Finding the biaxial strain in the (0001) plane that gives a target maximum zone-centre phonon frequency without LO shift for SiGe (R-3m)

For SiGe (R-3m), I searched for the biaxial strain in the (0001) plane that gives a maximum zone-centre phonon frequency without LO shift of 518.1 cm⁻¹ within 3.0 cm⁻¹, using Tersoff in LAMMPS. There are no runs outside -2, -1, 0, +1 and +2 %, so intermediate settings cannot be checked.

At +1 % the result is 492.7 cm⁻¹. That is too low, and one run does not show which direction helps, so I ran +2 % as well: 478.9 cm⁻¹. A straight line through the last two runs hits the target at about -0.8 %. The nearest available setting is -1 %, which gives 519.3 cm⁻¹. That is close enough to 518.1 cm⁻¹ to be within the tolerance, so no further runs are needed.